### Biaxial strain in the (001) plane required for a target mean nearest-neighbour distance in Sr2Ti2Sb2OF2 (I4/mmm)

Task: find the biaxial strain in the (001) plane at which the mean nearest-neighbour distance of Sr2Ti2Sb2OF2 (I4/mmm) reaches 2.396 Å, within 0.002 Å. Calculations with PBEsol in VASP 6.6.1 answer this. The available settings are limited to -1, 0, +1 and +2 %. No other values can be run.

Run 1 is at 0 %: 2.407 Å. The current value is too high, and stretching a crystal usually moves its atoms apart. The search therefore moves to −1 %. The result there is 2.397 Å. With this result inside the tolerance, the search ends. It took two runs.